## Selecting among films that contain indium by electron affinity

Which of 10 films that contain indium has an electron affinity of 3.98 eV, within 0.03 eV? To answer this, the electron affinity is calculated for one candidate at a time with PBEsol in GPAW.

Values of the band gap for all candidates, obtained in earlier calculations, are collected in the table below.

```
candidate         crystal structure    film  band gap (eV)
In2S3(0001)                    R-3c  11.7 Å           0.82
InS(001)                       Pnnm   3.9 Å           1.41
Ga2In2SbAs3(010)                 Cm  10.6 Å           0.62
NaInS2(11-20)                  R-3m   5.7 Å           1.42
AlIn2Sb3(100)                 I-4m2   9.1 Å           0.70
InSb(10-10)                wurtzite  15.9 Å           0.39
GaIn2Sb3(100)                  Imm2   9.0 Å           0.66
AlGaIn2As4(010)                  Cm   4.2 Å           1.58
In4AsP3(010)                     Cm   4.2 Å           1.87
InBAs2(11-20)                   R3m   7.6 Å           0.45
```

Previous work on films that contain indium shows that a larger band gap usually goes with a smaller electron affinity. Within films that contain indium, this serves as a guide when choosing which candidate to calculate. The search starts with InBAs2(11-20), which gives 4.35 eV. This is too high, so the next candidate has a larger band gap: AlIn2Sb3(100), with 0.70 eV. It gives 3.97 eV. This crystal matches the target within the tolerance and is the one sought.